Runs with PBE+D3(BJ) in CP2K 2026.2 are used to find a crystal with a shear modulus of 41.75 GPa, within 1.00 GPa. There are 12 crystals that contain gallium to choose from, and they are calculated one at a time. For each candidate, the mean nearest-neighbour distance is already known from previous calculations. The table collects these values.

```
candidate,mean nearest-neighbour distance (Å)
GaAlN2 (P-4m2),1.91
GaInSe2 (P6_3mc),2.58
GaBSbAs (R3m),2.23
AlGaIn2Sb4 (R3m),2.73
GaInSbP (Pmm2),2.53
Ga4SbPN2 (I-42m),2.17
GaCu2BSe4 (I-4),2.21
SrGa3 (Cu3Au type),3.16
AlGaSbAs (Pm),2.53
GaIn2Sb3 (P3m1),2.76
AlGaInP3 (Imm2),2.40
Al2GaSb2As (P3m1),2.56
```

Among crystals that contain gallium, a larger mean nearest-neighbour distance mostly goes with a lower shear modulus. The search uses this to pick candidates.

A first calculation for GaInSbP yields a shear modulus of 29.37 GPa. The result is too low. So the search turns to a smaller mean nearest-neighbour distance. The choice is AlGaInP3, at 2.40 Å. Its result is 42.18 GPa. This value is close enough to the target. No further crystal is checked.